Among 9 crystals of three elements, which one has a band gap of 1.3 eV, within 0.1 eV? MS2 calculations in VASP 6.6.1 are run for one candidate at a time. Geometries were not relaxed here. They were taken from a relaxation with PBE.

The mean atomic mass of each candidate is already known:

\begin{tabular}{lr}
\hline
candidate & mean atomic mass (u) \\
\hline
NdAlGe (I4\_1md) & 81.28 \\
TaAlO4 (Pc) & 45.32 \\
LaGaO3 (R-3c) & 51.33 \\
PbZrO3 (Amm2) & 69.28 \\
MnIn4Au (I422) & 118.53 \\
YPt2Si2 (I4/mmm) & 107.05 \\
Ag2IF (R-3m) & 90.41 \\
Al3InP4 (R3m) & 39.96 \\
Al3InAs4 (R3m) & 61.93 \\
\hline
\end{tabular}

For crystals of three elements, earlier results indicate that the band gap is mostly smaller where the mean atomic mass is higher. The search uses this to decide which candidate to try.

The search starts with YPt2Si2. The result is 0.0 eV. Too low, so the search moves to a lower mean atomic mass. NdAlGe has 81.28 u and gives 0.0 eV. Below the target. A lower mean atomic mass is needed, so Al3InAs4 comes next, with 61.93 u. Its result is 1.3 eV. This is the crystal searched for. The search ends.